At what biaxial strain in the (001) plane does KCdSb (P4/nmm) have a volume per atom of 31.542 Å³, within 0.060 Å³? Calculations with PBEsol in VASP 6.6.1 answer this. Runs exist for 0, +1, +2 and +3 % only.

The search begins at +3 %, with a result of 32.295 Å³.

The value so far is too high. Since stretching a crystal usually gives it more volume, the next setting is +1 %, on the side this points to. It gives 31.549 Å³. With that, the result lies within the tolerance, and the search stops after two runs.